Task: find the strain along [100] under uniaxial stress that gave ZrI4 (P2/c) a transverse strain of 0.420 %, to within 0.070 %. The calculations were done with LDA in CP2K. Calculations were limited to the settings -2.4, -1.2, +1.2 and +2.4 %.

A first run was made at +1.2 %. It gave −0.327 %.

Given a value that was too low, and given that a crystal that is stretched in one direction usually shrinks across it, the search moved to −1.2 %. The calculation returned 0.385 %.

This fell within the tolerance, so the search was complete after two runs.